Screening crystals that contain copper for a specified density

This section searches 12 crystals that contain copper for a density of 6.310 g/cm³, with a tolerance of 0.200 g/cm³. We compute the density of one candidate after another with MACE-MPA-0 in MACE 0.3.16.

We know the mean atomic mass of all candidates in advance, as the table below shows.

\begin{tabular}{lr}
\hline
candidate & mean atomic mass (u) \\
\hline
Ta2InCuO6 (R32) & 63.6 \\
InCuGe2O6 (R3) & 42.0 \\
Y6FeCu3 (P-6) & 78.0 \\
Mg2ZnCdCu2O6 (Cm) & 37.5 \\
Al8NiCuIr2 (C222) & 60.2 \\
Cu2Ru (Immm) & 76.1 \\
InCoCuAg (P3m1) & 86.3 \\
Cu2HgSnS4 (I-42m) & 71.8 \\
AlCu5Hg2 (I4/mmm) & 93.2 \\
Cu3Ru (P-6m2) & 72.9 \\
Al4Ni5Cu3 (P3m1) & 49.3 \\
La2CuAgGe4 (P-4m2) & 92.5 \\
\hline
\end{tabular}

For crystals that contain copper, previous results indicate that mean atomic mass and density mostly rise together, so that a higher mean atomic mass points to a higher density. This serves as a guide in the search. The search starts with InCoCuAg. Its density is 8.297 g/cm³. Since the result exceeds the target, the next candidate has a lower mean atomic mass. We take Ta2InCuO6 (63.6 u) and find 8.358 g/cm³. Against the rule of thumb, the result for Ta2InCuO6 moves away from the target. The mean atomic mass is thus only part of the picture, and we go on. We are above the target and move to InCuGe2O6, whose mean atomic mass of 42.0 u is lower. This gives 6.211 g/cm³. With this crystal the search reaches its goal. It takes three runs in all.